A search among crystals that contain cadmium for a given minimum direct gap

We search 11 crystals that contain cadmium for a minimum direct gap of 2.006 eV. The tolerance is 0.100 eV. Candidates are calculated one after the other with G0W0@PBE in VASP 6.6.1. All geometries had been optimized with PBE+D3(BJ) before this work.

Below, each candidate appears with its known mean atomic mass.

```
candidate    structure  mean atomic mass (u)
CdCl2         fluorite                 61.10
CdH2O2           P-3m1                 29.28
CdF2            rutile                 50.14
CdSnS2             R3m                 73.81
ZnCdCl4           P2/m                 53.27
CdCl2            P-4m2                 61.10
CdCl2             R-3m                 61.10
CdCl2        CdI2 type                 61.10
CdS           wurtzite                 72.23
CdS          rock salt                 72.23
CdS        zinc blende                 72.23
```

Earlier results for crystals that contain cadmium show that a higher mean atomic mass mostly goes with a smaller minimum direct gap. This guides the choice. We start with CdCl2 (fluorite). It gives 3.933 eV. This is too high, so a crystal with a higher mean atomic mass is next: CdSnS2, with 73.81 u. It gives 1.257 eV. Since this is too low, a crystal with a lower mean atomic mass is taken next: CdS (wurtzite), with a mean atomic mass of 72.23 u, which gives 2.021 eV. It meets the target within the tolerance. The search ends after three runs.